This search concerns ZrGePb2O6 (Amm2). We want the biaxial strain in the (100) plane at which its minimum direct gap is 2.08 eV, within 0.02 eV. All runs use PBEsol in the unnamed code. Only the settings -3.6, -2.4, -1.2 and 0 % can be used for the runs.

First we calculate at 0 %. This gives 2.40 eV.

The first setting was at the edge of the range. Its result is too high. The remaining settings all lie on one side of it. Next comes −1.2 %, which gives 2.24 eV.

From the last two runs, a straight line points to about −2.4 %. We use −2.4 %, the nearest available setting. The result is 2.07 eV.

The run at −2.4 % gives 2.07 eV. This is within the tolerance, so the search ends after three runs.

All runs are collected in the following table, in the order in which they were made.

```
strain (%),minimum direct gap (eV)
0,2.40
-1.2,2.24
-2.4,2.07
```